For BaClF (P4/nmm), which share of Ba replaced by Sr brings the lattice parameter c to 7.1296 Å, within 0.0100 Å? Each trial is a PBE calculation in VASP. The available settings are 0, 25, 50, 75 and 100 %. There are no runs at any other setting.

The first run is at 0 % and gives 7.3197 Å. We started at one end of the settings and landed too high. So the search continues on the only side left, with 50 %, giving 7.1823 Å. A linear estimate from the last two runs gives about 69 %. The closest available setting is 75 %, and it gives 7.1226 Å. That is close enough to 7.1296 Å, within the tolerance, so the search ends after three runs.